This section searches for the thickness of a film with (001) faces that gives RuO2 (rutile) a density of states near the Fermi level of 0.73 states/eV per atom, with a tolerance of 0.01 states/eV per atom. All runs use PBE, as implemented in GPAW 26.7.0. Calculations are available only at 4.7, 6.2, 7.8 and 9.4 Å.

We start at 7.8 Å, which gives 0.52 states/eV per atom. Being below the target, this result alone does not show which way to move. A run at 6.2 Å gives 0.61 states/eV per atom. The last step went in the right direction but not far enough, so the next run is at 4.7 Å. It gives 0.73 states/eV per atom. This meets the target of 0.73 states/eV per atom within the tolerance, and no further runs are needed.

The following table collects every run described above, ordered as they were carried out.

```json
[
  {"thickness (Å)": 7.8, "DOS within 0.2 eV of the Fermi level (states/eV per atom)": 0.52},
  {"thickness (Å)": 6.2, "DOS within 0.2 eV of the Fermi level (states/eV per atom)": 0.61},
  {"thickness (Å)": 4.7, "DOS within 0.2 eV of the Fermi level (states/eV per atom)": 0.73}
]
```